Adjusting the share of Al replaced by In to obtain the required formation energy in GaAlP2 (Pm)

Using Quantum ESPRESSO with PBEsol, a series of runs is made to locate the share of Al replaced by In at which the formation energy of GaAlP2 (Pm) matches -0.33 eV/atom to within 0.01 eV/atom. It should be borne in mind that the workflow permits runs at 0, 25, 50, 75 and 100 % alone.

The search begins at 25 %, where the value is -0.43 eV/atom. Too low so far. A second run, needed to establish the direction, is made at 50 % and returns -0.38 eV/atom.

On a linear estimate from the two most recent runs, the target lies near 75 %. A run at 75 %, the nearest available setting, gives -0.33 eV/atom. That lies within tolerance of the target of -0.33 eV/atom, and the search stops after three runs.